We seek, among 11 crystals that contain phosphorus, one whose shear modulus is 38 GPa within 1 GPa, calculating the shear modulus of one candidate at a time with GFN1-xTB in tblite 0.8.0.

The table lists the volume per atom of each candidate as obtained in earlier calculations.

| candidate | structure | volume per atom (Å³) |
|---|---|---|
| Al2AsP | Pmmn | 16.80 |
| Al2GaIn4P7 | R3m | 24.29 |
| Al3As2P | C222_1 | 21.51 |
| In8AsP7 | R3 | 23.80 |
| In4AsP3 | Cm | 26.92 |
| Al3Ga3As4P2 | Cm | 22.41 |
| Al5InAsP5 | R3 | 22.22 |
| BP | P-6m2 | 15.90 |
| Al4GaIn3As2P6 | Cm | 23.17 |
| Al5GaAs5P | Cm | 21.92 |
| Al2Ga3InAs5P | Cm | 23.16 |

Trend for crystals that contain phosphorus from earlier results: larger volume per atom, mostly lower shear modulus. The candidates are chosen accordingly. First candidate: Al2Ga3InAs5P, with a shear modulus of 26 GPa. Too low. Next candidate, smaller in volume per atom: BP (15.90 Å³), with 37 GPa. This meets the target of 38 GPa, so the search ends with this crystal.